This section determines the pressure at which the maximum atomic spin moment of La2AlRuO6 (P4/mmm) reaches 0.211 μB, within 0.010 μB. The answer is obtained from rev-vdW-DF2 calculations in VASP. The crystal structures had been relaxed beforehand with PBEsol. The available runs are restricted to the settings 0, 3, 6, 9 and 12 GPa.

Starting at 0 GPa, the calculation returns 0.287 μB.

Because the initial run was made at the extreme setting and its value was too high, the search could continue in one direction only. At 6 GPa the value is 0.127 μB.

Drawing a straight line through the two most recent results gives about 2.8 GPa for the target. The run at 3 GPa, the nearest available setting, gives 0.210 μB.

This meets the target within the tolerance, and the search is concluded.